At which biaxial strain in the (0001) plane does the density of states near the Fermi level of RuMo (WC type) reach 0.793 states/eV per atom, within 0.007 states/eV per atom? We answered this with calculations using LDA in FLEUR MaX-R8.1. Each structure was first relaxed with PBEsol, and these calculations started from the result. Calculations are available only at -3.6, -2.4, -1.2 and 0 %, so the answer is limited to these settings.

We started at 0 %, which gives 0.894 states/eV per atom.

With the first run at an extreme setting giving too high a value, there was only one way to go, and -2.4 % was run next, giving 0.791 states/eV per atom. This is within the tolerance, which ends the search after two runs.